The task is to find, among 8 films that contain zirconium, one whose ionisation energy is 6.05 eV to within 0.09 eV. Each candidate is calculated separately with SCAN in VASP 6.6.1. The structures used here come from an earlier relaxation with r2SCAN. For each candidate the band gap is already known from earlier calculations:

```
candidate       crystal structure    film  band gap (eV)
ZrTiO4(001)                  P2_1   5.1 Å            3.1
ZrSiSe(100)                P4/nmm   7.2 Å            0.2
ZrCoBi(110)          half-Heusler   8.8 Å            0.3
ZrHfTi2O8(010)               Imm2  10.1 Å            2.1
ZrHfS4(100)                 I-4m2  10.1 Å            1.3
Zr2HfS6(0001)               P-3m1   8.7 Å            1.0
ZrSiGe2O8(010)               Cmmm   9.6 Å            2.4
ZrSeS(110)                   Imma  10.7 Å            0.9
```

Earlier results for films that contain zirconium show that those with a larger band gap mostly have a higher ionisation energy. This guides the choice.

We begin with ZrSiGe2O8(010). Its ionisation energy comes out as 7.18 eV. The result is above the target. We therefore turn to a crystal with a smaller band gap, namely ZrHfS4(100) (1.3 eV), and obtain 6.35 eV. A straight line through the last two results puts the target at a band gap of about 0.9 eV. Among the remaining candidates, ZrSeS(110) comes nearest, with 0.9 eV, and gives 6.02 eV. This is the crystal we were looking for, so the search ends here.